What strain along [0001] under uniaxial stress gives YScAlN3 (P3m1) the uniaxial stress we want?

The question here is which strain along [0001] under uniaxial stress brings the uniaxial stress of YScAlN3 (P3m1) to 4.48 GPa, within 0.80 GPa. We answer it with PBEsol calculations in Quantum ESPRESSO 7.5. The possible settings are -2, -1, +1 and +2 %. Runs at other values are not an option.

At +2 %, the first calculation comes out at 7.86 GPa. The value so far is too high. Since more stretching needs more tensile stress, the next setting to try is -1 %, which gives -3.85 GPa. Drawing a straight line through the last two results puts the target near +1.1 %. We take +1 %, the closest setting on offer, and get 3.92 GPa. This meets the target of 4.48 GPa within the tolerance, so no further runs are needed. In all, the search took three runs.